Calculations with PET-OMAD-S, run in UPET 0.3.1, are used to find the biaxial strain in the (0001) plane that brings the density of ScTlS2 (P6_3/mmc) to 5.796 g/cm³, allowing 0.010 g/cm³ either way. The calculations can only be run at a fixed set of settings, however: -1, 0, +1 and +2 %.

A first calculation at 0 % comes out at 5.874 g/cm³. So far the value is too high. Since stretching a crystal usually lowers its density, the next setting to try is +2 %, which gives 5.721 g/cm³. The linear estimate from the two latest runs is about +1.0 %. Running at +1 %, the nearest possible setting, gives 5.795 g/cm³. The result is within the tolerance, so the search finishes after three runs.

The table below lists every calculation described above, in the order in which it was carried out.

| strain (%) | density (g/cm³) |
|---|---|
| 0 | 5.874 |
| 2 | 5.721 |
| 1 | 5.795 |